Out of 12 crystals of space group P2_1/c, the search looks for one with a minimum direct gap of 1.535 eV ± 0.100 eV. Each candidate is calculated in turn with PBE in VASP. Structural relaxation was carried out separately, with PBEsol, before the properties were computed.

The mean atomic mass of each candidate is already known and is listed below.

```json
[
  {"candidate": "La2ScInO6", "mean atomic mass (u)": 53.36},
  {"candidate": "ZrO2", "mean atomic mass (u)": 41.07},
  {"candidate": "TiSnPb2O6", "mean atomic mass (u)": 67.70},
  {"candidate": "BaGa2As2", "mean atomic mass (u)": 85.32},
  {"candidate": "ZrTiPb2O6", "mean atomic mass (u)": 64.95},
  {"candidate": "ZrHfO4", "mean atomic mass (u)": 55.62},
  {"candidate": "CdP4", "mean atomic mass (u)": 47.26},
  {"candidate": "PdPtSe2S2", "mean atomic mass (u)": 87.26},
  {"candidate": "MgAlPO5", "mean atomic mass (u)": 20.28},
  {"candidate": "RbBSe3", "mean atomic mass (u)": 66.64},
  {"candidate": "CsBSe3", "mean atomic mass (u)": 76.13},
  {"candidate": "Pb2O3", "mean atomic mass (u)": 92.48}
]
```

The choice of candidate is guided by earlier results for crystals of space group P2_1/c: where the mean atomic mass is higher, the minimum direct gap is mostly smaller.

Calculated first, ZrO2 has a minimum direct gap of 3.710 eV. As the result exceeds the target, the next candidate should have a higher mean atomic mass. TiSnPb2O6, with 67.70 u, yields 1.532 eV. The search therefore ends with this crystal, having required two runs in total.